At which biaxial strain in the (0001) plane does the density of In2AsN (P3m1) reach 6.11 g/cm³, within 0.01 g/cm³? I answer this with MACE-MPA-0 calculations in MACE. My calculations cover -1, -0.5, 0, +0.5 and +1 % and nothing else.

At −0.5 %, the first result is 6.08 g/cm³.

Because stretching a crystal usually lowers its density and the current value is too low, the next setting to try is −1 %. It gives 6.11 g/cm³.

The target is met at −1 %, with 6.11 g/cm³, after two runs.